### Finding the pressure that gives ZnTe (wurtzite) the wanted density

This page tracks a search: what pressure brings the density of ZnTe (wurtzite) to 6.163 g/cm³, to within 0.020 g/cm³? The calculations use LDA in GPAW. The workflow accepts only 0, 1.5, 3 and 4.5 GPa as settings, so the answer has to come from this list.

We begin with 3 GPa, which gives 6.308 g/cm³. With the value too high, we turn to 0 GPa, because pressure raises the density. This run gives 6.015 g/cm³.

From the last two runs, a linear estimate gives about 1.5 GPa. The nearest setting we can use is 1.5 GPa, and it gives 6.167 g/cm³. That is close enough to the target of 6.163 g/cm³, and the search ends.

Here are all of these runs in one table, in the order we ran them.

\begin{tabular}{lr}
\hline
pressure (GPa) & density (g/cm³) \\
\hline
3 & 6.308 \\
0 & 6.015 \\
1.5 & 6.167 \\
\hline
\end{tabular}